Question: which pressure brings the density of Al2InAs2P (I-4m2) to 4.22 g/cm³, within 0.01 g/cm³? We use GFN1-xTB calculations in tblite 0.8.0 to find out. You can run the calculation at 0, 0.5, 1 and 2 GPa, but at no other setting.

First we calculate at 0 GPa. This gives 4.16 g/cm³. The current value is too low. Because pressure raises the density, the next setting is 1 GPa. This run gives 4.22 g/cm³. This is close enough to 4.22 g/cm³. We stop after two runs.